We sought the biaxial strain in the (010) plane at which Ga3SeS2 (C2/m) had a mean nearest-neighbour distance of 2.3590 Å, within 0.0009 Å, and answered the question with PET-MAD-S 1.6+D3(BJ) in UPET 0.3.1. No settings other than -0.8, 0, +0.8 and +1.6 % could be used for the runs.

The search began at +0.8 %, where the value came out at 2.3548 Å.

Because stretching a crystal usually moves its atoms apart, and the value up to this point was too low, +1.6 % was taken as the next setting. It yielded 2.3595 Å.

The result was therefore close enough to the target of 2.3590 Å, and no further runs were made.

Exactly 2.3590 Å would have required a setting of about +1.515 %, as interpolated between the runs.